# Sc2AlGaO6 (R3): finding the biaxial strain in the (0001) plane that gives a target mean nearest-neighbour distance

The aim is to find the biaxial strain in the (0001) plane at which the mean nearest-neighbour distance of Sc2AlGaO6 (R3) reaches 1.9924 Å, within 0.0020 Å. Calculations with PBE in Quantum ESPRESSO are used to answer this. Runs can be performed at 0, +1.2, +2.4 and +3.6 %, and at no settings in between.

We start at +1.2 %, where the calculation yields 1.9660 Å.

At this point the result is too low. It is known that stretching a crystal usually moves its atoms apart. This points the search toward +2.4 %, where the value is 1.9793 Å.

A linear estimate from the last two results places the target near +3.6 %, so the next run is at +3.6 %, the closest available setting. It yields 1.9932 Å.

This is within the tolerance of the target, so the search ends here.